Among 16 crystals of two elements, one was sought with a volume per atom of 13.3 Å³, within 0.8 Å³. The RPBE calculations, run in SIESTA, took one candidate at a time. The known mean atomic mass of the candidates is shown in the following table.

```
candidate,structure,mean atomic mass (u)
MnO,rock salt,35.47
CuPd,CsCl type,84.98
Hg2Te,CdI2 type,176.26
ZnS,P6_3mc,48.72
BAs,CsCl type,42.87
LaSe,rock salt,108.94
ZnS,wurtzite,48.72
TiO2,P4_2/mnm,26.62
GaSb,zinc blende,95.74
PbSe,rock salt,143.09
HgSe,zinc blende,139.78
ZrO2,fluorite,41.07
SrO,rock salt,51.81
InP,zinc blende,72.90
BAs,zinc blende,42.87
CdS,wurtzite,72.23
```

Among crystals of two elements, a higher mean atomic mass had mostly gone together with a larger volume per atom in earlier results. The search made use of this. The calculation for InP, the first candidate, gave 27.4 Å³. The value was too high, pointing to a lower mean atomic mass. The next candidate, TiO2 with 26.62 u, gave 11.0 Å³. Fitting a straight line to the two latest results gave a mean atomic mass of about 33.11 u. The nearest remaining candidate, MnO with 35.47 u, yielded 11.7 Å³. The value was too low, pointing to a higher mean atomic mass. The next candidate, BAs (CsCl type) with 42.87 u, gave 13.5 Å³. That was close enough to 13.3 Å³, so this crystal was the one the search had been looking for. It took four runs.